The question here is what biaxial strain in the (0001) plane brings the strain normal to the plane of AlCuO2 (P6_3/mmc) to 0.370 %, within 0.070 %. Runs with PBEsol in VASP 6.6.1 are used to find it. The data set contains runs for -2, -1, +1 and +2 %, and for no other settings.

The first setting tried is -2 %, and the result is 0.642 %.

The current value is too high, and a crystal that is stretched in a plane usually gets thinner across it. The search therefore moves to -1 %, which gives 0.323 %.

The result is within the tolerance, so the search stops here.

Interpolated between the runs, the point where the value is exactly 0.370 % lies at about -1.15 %.